The goal is a density of 14.05 g/cm³, within 0.02 g/cm³, for WMo (Cmm2), and the setting we vary is the biaxial strain in the (001) plane. All runs use PET-OMat-S in UPET. The calculations can only be carried out at 0, +1, +2 and +3 %, so the answer has to come from among these settings.

Starting from +2 %, the result is 14.21 g/cm³.

Our current value is too high. Physics points the way here: stretching a crystal usually lowers its density. Following that, we moved to +3 % and obtained 14.05 g/cm³. This lies within the tolerance of the target, so the search ends here, after two runs.